**Searching crystals of space group P-43m for a target Young's modulus**

Goal: find, among 15 crystals of space group P-43m, a crystal whose Young's modulus is 215.86 GPa within 8.00 GPa. Calculations use PET-OMat-S in UPET, one candidate at a time.

Mean nearest-neighbour distances for each candidate, from earlier calculations:

```
candidate      mean nearest-neighbour distance (Å)
TiSi3Ge4                                    2.4581
RbK3Na4Se4                                  3.1939
Co4OsN4                                     1.9420
NaLi4Ag3Se4                                 2.7205
V4Co4Si3Sn                                  2.3616
Sc3BePS4                                    2.3037
In4Sb3As                                    2.7776
VMn3Fe4Co4Si4                               2.4218
ScAl3N4                                     1.9463
MgMn3Te4                                    2.7693
Zr4Co4Sb3P                                  2.5779
ZnCd3S4                                     2.4519
Ga4Sb3As                                    2.5964
PdPtSi                                      2.4767
Al4Sb3As                                    2.5932
```

Previous data on crystals of space group P-43m link a larger mean nearest-neighbour distance to a lower Young's modulus in most cases, and that steers which candidate comes next.

1. For Ga4Sb3As, the first candidate, the calculated Young's modulus is 74.08 GPa.
2. With the value too low, ScAl3N4 comes next for its smaller mean nearest-neighbour distance of 1.9463 Å, and it gives 214.43 GPa.

Close enough to 215.86 GPa. This crystal is the one, found after two runs.